# Screening films with (11-20) faces for a target ionisation energy

Among 13 films with (11-20) faces, the aim is an ionisation energy of 4.73 eV within 0.05 eV. Candidates are calculated one after another with PBE+D3 in VASP 6.6.1. Before these calculations, all structures had been relaxed with PBE.

From earlier calculations, the band gap of every candidate is already known, as listed below.

```
candidate,crystal structure,film,band gap (eV)
Al2BiAs(11-20),P3m1,12.8 Å,0.629
MgGeN2(11-20),P3m1,9.7 Å,0.704
Ga2O3(11-20),R-3,5.1 Å,2.096
MgCdTe2(11-20),R3m,7.0 Å,1.845
InAlN2(11-20),P3m1,10.0 Å,0.976
Al2AsP(11-20),R3m,9.9 Å,0.899
MgCdSe2(11-20),P3m1,8.6 Å,2.060
Ga2SbAs(11-20),R3m,8.5 Å,0.756
CuCl(11-20),wurtzite,7.7 Å,1.417
MgZnO2(11-20),R3m,9.8 Å,1.844
Si3SnC4(11-20),P3m1,8.1 Å,0.286
GaInSbAs(11-20),P3m1,6.6 Å,0.473
Si2GeC(11-20),R3m,3.6 Å,0.880
```

Earlier results for films with (11-20) faces show that those with a larger band gap mostly also have a higher ionisation energy. This guides the choice of candidates. A first calculation, for MgZnO2(11-20), yields an ionisation energy of 5.53 eV. Since the result is too high, the next candidate has a smaller band gap. InAlN2(11-20), with 0.976 eV, gives 5.28 eV. For Al2BiAs(11-20), chosen for its smaller band gap of 0.629 eV after a result that was too high, the calculation gives 4.39 eV. The last two results, joined by a straight line, point to a band gap of about 0.762 eV. Taking Ga2SbAs(11-20) (0.756 eV), the closest remaining, gives 4.72 eV. That is close enough to 4.73 eV, so the search stops after four runs.